Selecting one of the crystals of space group Pm that contain nitrogen by its mean nearest-neighbour distance

Out of 14 crystals of space group Pm that contain nitrogen we seek one whose mean nearest-neighbour distance is 1.893 Å to within 0.020 Å, computing the mean nearest-neighbour distance for one candidate at a time with PET-MAD-S 1.6 in UPET. Known values of the mean atomic mass for the candidates are as follows.

```
candidate   mean atomic mass (u)
ZrSi4GeN8                     28
Hf3Si2GeN8                    55
HfSi3Ge2N8                    37
Hf3Ge3N8                      62
GaIn3AsN3                     66
Al4PN3                        23
La2Y2N3F3                     55
La4HN3F2                      64
Sc2GaBN4                      28
HfSi4GeN8                     34
TiSi4GeN8                     25
SiGe5N8                       36
YSc4In3N8                     45
Si2Ge3SnN8                    36
```

Among crystals of space group Pm that contain nitrogen, a higher mean atomic mass has mostly gone together with a larger mean nearest-neighbour distance in earlier results. The search uses this as a guide.

1. Candidate 1 is Hf3Si2GeN8, giving 1.846 Å.
2. The value is too low, so the search turns to a higher mean atomic mass: Hf3Ge3N8, at 62 u, gives 1.896 Å.

This crystal is the one that was looked for, so the search ends here.